### Target mean nearest-neighbour distance of Sr2ZnWO6 (Fm-3m): search over the pressure

This search seeks the pressure for which the mean nearest-neighbour distance of Sr2ZnWO6 (Fm-3m) equals 2.102 Å within 0.001 Å. All runs are r2SCAN+rVV10 calculations in VASP. Only the settings 0, 2, 4 and 8 GPa are available for calculation.

A first calculation at 0 GPa gives 2.108 Å. The last result was too high. The relevant physical fact is that pressure usually brings the atoms closer together. Accordingly, 2 GPa was chosen next. This run gave 2.102 Å. This is within the tolerance. The search is complete.